We sought, among 8 crystals of space group Cmc2_1, a crystal with a longitudinal speed of sound of 6.30 km/s, within 0.20 km/s. The longitudinal speed of sound was calculated for one candidate at a time with GFN1-xTB in tblite 0.8.0.

Earlier calculations provide the volume per atom for every candidate. These values are collected in the following table.

```json
[
  {"candidate": "In3AsP2", "volume per atom (Å³)": 27.035},
  {"candidate": "Al3As2P", "volume per atom (Å³)": 21.493},
  {"candidate": "B3PN2", "volume per atom (Å³)": 7.731},
  {"candidate": "B3As2N", "volume per atom (Å³)": 10.360},
  {"candidate": "Si2Ge3Sn", "volume per atom (Å³)": 24.402},
  {"candidate": "SiGe3Sn2", "volume per atom (Å³)": 26.140},
  {"candidate": "In3As2P", "volume per atom (Å³)": 27.519},
  {"candidate": "Si5Sn", "volume per atom (Å³)": 24.840}
]
```

The choice of the next candidate draws on earlier results for crystals of space group Cmc2_1, in which a larger volume per atom was mostly accompanied by a lower longitudinal speed of sound. The first candidate is B3PN2, for which the longitudinal speed of sound comes out at 13.48 km/s. Being above the target, this result points to a larger volume per atom. Si5Sn, with 24.840 Å³, was therefore calculated next and gives 6.21 km/s. Its value matches the target of 6.30 km/s within the tolerance, so this is the crystal being looked for.